Crystals that contain yttrium selected by maximum zone-centre phonon frequency without LO shift

Among 13 crystals that contain yttrium, one with a maximum zone-centre phonon frequency without LO shift of 158 cm⁻¹ within 30 cm⁻¹ is sought. Candidates are calculated one after another using PBE in the unnamed code. From earlier calculations, the candidates have the following values of volume per atom.

```
candidate  structure  volume per atom (Å³)
LuYAl2O6        Imm2                10.319
Y6AlN7          C2/m                14.023
Cs2YAgF6       Fm-3m                20.693
KYS2            R-3m                26.175
LuYSc2O6      P4/mmm                12.835
YScSi2O7          C2                12.451
GdYSb2          R-3m                30.356
YScAl2O6       I-42m                 9.952
YAl2BiO6       I-42m                10.670
YInN2         P4/nmm                13.960
KYAg8           C2/m                22.815
YSc4N5          R-3m                12.121
YScSi         I4/mmm                22.857
```

Among crystals that contain yttrium, a larger volume per atom has in earlier results mostly gone together with a lower maximum zone-centre phonon frequency without LO shift, and the selection follows this relation.

1. The first candidate is YScSi2O7, with a maximum zone-centre phonon frequency without LO shift of 1026 cm⁻¹.
2. A result above the target calls for a crystal with a larger volume per atom. The next candidate, GdYSb2 (30.356 Å³), gives 163 cm⁻¹.

The result matches the target of 158 cm⁻¹ within the tolerance, so this is the crystal that was looked for.